### Biaxial strain in the (0001) plane as a route to a target volume per atom in MoS2 (P6_3/mmc)

For MoS2 (P6_3/mmc), the aim is a volume per atom of 16.842 Å³, within 0.060 Å³, and the biaxial strain in the (0001) plane needed for it is sought through calculations with PBE+D3(BJ) in GPAW 26.7.0. Runs could be performed at -4.5, -3, -1.5 and 0 % and at no other settings.

The first run, at -4.5 %, gives 16.001 Å³. The value so far was too low. Since stretching a crystal usually gives it more volume, the next run moved to -1.5 %, which gave 16.833 Å³. That result is within the tolerance, and no further runs were needed.